## Searching films that contain oxygen for a given maximum atomic spin moment

Which of 12 films that contain oxygen has a maximum atomic spin moment of 1.09 μB, within 0.10 μB? This is answered by calculating the maximum atomic spin moment of one candidate at a time, with r2SCAN in VASP. Listed below is the density of states near the Fermi level for each candidate, known from calculations carried out earlier.

\begin{tabular}{lrrr}
\hline
candidate & crystal structure & film & DOS within 0.2 eV of the Fermi level (states/eV per atom) \\
\hline
CoPtO2(11-20) & R-3m & 8.4 Å & 0.35 \\
Sr2FeO3(001) & Immm & 12.4 Å & 0.12 \\
CrAg2O2(10-10) & P-3m1 & 7.6 Å & 0.31 \\
TiNbO4(100) & I-4m2 & 3.9 Å & 0.40 \\
VO2(100) & Pnma & 4.6 Å & 0.28 \\
Mo3Se2O4(111) & – & 8 Å, Se at the surface & 0.53 \\
Ba2FeBiO6(110) & Fm-3m & 11.7 Å & 0.05 \\
Sr2CrO4(001) & I4/mmm & 12.6 Å & 0.45 \\
LiFeO2(001) & I4\_1/amd & 8.1 Å & 0.19 \\
HfVO4(010) & Cmmm & 13.2 Å & 0.16 \\
Sr2VO4(001) & I4/mmm & 12.6 Å & 0.32 \\
Sr2FeCuSO3(100) & P4/nmm & 9.6 Å & 0.11 \\
\hline
\end{tabular}

Among films that contain oxygen, earlier results suggest that the maximum atomic spin moment mostly falls as the density of states near the Fermi level rises. The search uses this to choose the next candidate.

For the first candidate, Ba2FeBiO6(110), the calculation gives 2.98 μB. To bring the result down, the search picks a crystal with a higher density of states near the Fermi level: VO2(100) (0.28 states/eV per atom). It gives 1.10 μB. The search stops here, since this crystal is the one that was looked for.